Candidates from 9 crystals of three elements are calculated one by one with mBJ in VASP 6.6.1 until one has a minimum direct gap of 2.324 eV within 0.200 eV. All crystal structures were relaxed beforehand with PBEsol.

Each candidate's mean atomic mass, already known, is listed in the table.

```
candidate,mean atomic mass (u)
GaInO3 (P6_3/mmc),47
ScBN2 (R3m),21
CdSb2O6 (P-31m),50
ZrHf3Se8 (P-42m),105
Al3GaO6 (R3),25
HfSiO4 (I-4m2),45
Zn3SeS2 (P3m1),57
Pb7Se5S2 (C2/m),136
CdZnS2 (P3m1),60
```

Since earlier results for crystals of three elements show that a higher mean atomic mass mostly goes with a smaller minimum direct gap, the choice follows this trend.

1. We start with Al3GaO6, whose minimum direct gap comes out as 6.800 eV.
2. This is too high, so a crystal with a higher mean atomic mass follows: ZrHf3Se8 (105 u), which gives 1.096 eV.
3. A lower mean atomic mass should raise the result, so CdZnS2 (60 u) is calculated next, giving 2.868 eV.

The search ended with no match. The guiding rule and the results so far place the mean atomic mass of the wanted crystal between 60 u and 105 u. No untried candidate lies in this interval. Closest result: CdZnS2, with 2.868 eV.